Adjusting strain along [0001] under uniaxial stress to reach a chosen mean nearest-neighbour distance in Mg2Cd2HgS5 (R3m)

Aim: find the strain along [0001] under uniaxial stress at which the mean nearest-neighbour distance of Mg2Cd2HgS5 (R3m) reaches 2.4754 Å, within 0.0005 Å. Calculations with PBEsol in Quantum ESPRESSO answer this. Only the settings -2.25, -1.5, -0.75 and 0 % can be computed.

Start at -1.5 %. The run gives 2.4787 Å.

Result so far: too high. From physics, stretching a crystal usually moves its atoms apart. The search therefore continues with -2.25 %, which gives 2.4755 Å.

At -2.25 %, the result is 2.4755 Å. The target is met after two runs.